**The biaxial strain in the (0001) plane at which TiTaNb2Co8 (R3m) reaches the target density**

At which biaxial strain in the (0001) plane does the density of TiTaNb2Co8 (R3m) reach 9.72 g/cm³, within 0.03 g/cm³? Calculations with MACE-MPA-0 in MACE 0.3.16 are used to find out. No setting other than -3, -1.5, 0, +1.5 and +3 % is available for a run.

The search begins at +1.5 %, which gives 9.51 g/cm³. It is established that stretching a crystal usually lowers its density. With the value so far too low, the search continues at 0 %. The result is 9.66 g/cm³. The last step went the right way but not far enough. The next run, at -3 %, gives 9.95 g/cm³. Between -3 % and 0 % the value crosses the target. A run at -1.5 %, within that interval, gives 9.80 g/cm³. No setting meets the tolerance. The target of 9.72 g/cm³ lies between the results for -1.5 % and 0 %, which are neighbouring settings, but neither result is close enough. The closer is 0 %, with 9.66 g/cm³. A straight line between the two results reaches the target at about -0.6 %.